This search asks which of 8 films that contain antimony reaches an ionisation energy of 4.850 eV, within 0.030 eV. We use PBE in Quantum ESPRESSO and calculate one candidate at a time. We begin with what earlier calculations tell us: the band gap of every candidate, shown in the table below.

| candidate | crystal structure | film | band gap (eV) |
|---|---|---|---|
| Ga3SbAs2(11-20) | P3m1 | 4.2 Å | 1.3 |
| MgSb2O6(100) | P4_2/mnm | 7.1 Å | 1.7 |
| Al4Ga2Sb3As3(100) | – | 8 Å, Sb at the surface | 0.6 |
| AlGaSbAs(010) | Cm | 4.2 Å | 1.6 |
| Al2Ga4Sb4AsP(010) | – | 9 Å, P at the surface | 0.7 |
| Al2InSb3(11-20) | P3m1 | 6.7 Å | 0.2 |
| Ga2SbP(11-20) | R3m | 8.3 Å | 0.9 |
| GaIn4Sb5(010) | Cm | 4.6 Å | 1.0 |

Our choice was guided by earlier results for films that contain antimony, which show that those with a larger band gap mostly also have a higher ionisation energy.

The first candidate is Al2Ga4Sb4AsP(010), and its ionisation energy comes out as 4.691 eV. We need to bring the value up, so the next crystal should have a larger band gap. We pick Ga2SbP(11-20) (0.9 eV) and get 4.859 eV. This is the crystal we were looking for, so the search ends here after two runs.